Which of these 9 crystals of space group R3m that contain nitrogen has an effective electron mass of 0.217 mₑ, within 0.010 mₑ? We'll check them one by one, using mBJ in VASP 6.6.1. The geometries here were relaxed with PBEsol first. These calculations used them as they were.

Each candidate has a known minimum direct gap from earlier calculations. They are listed below.

```
candidate	minimum direct gap (eV)
AlBAsN	1.458
GaBN2	4.175
ScBN2	3.665
Al2GaIn2N5	1.693
Al2Ga2InN5	1.898
Al3Ga4N7	3.431
InBN2	1.550
AlGaIn2N4	1.293
Ge2SnN4	2.123
```

In crystals of space group R3m that contain nitrogen, earlier results link the two. A larger minimum direct gap mostly means a larger effective electron mass. We let that steer the choice.

Start with Al2Ga2InN5. It comes out at 0.290 mₑ. Too high. So next we want a smaller minimum direct gap. That's Al2GaIn2N5, at 1.693 eV. It gives 0.224 mₑ. That is within the tolerance of the target. So we have found it, after two runs.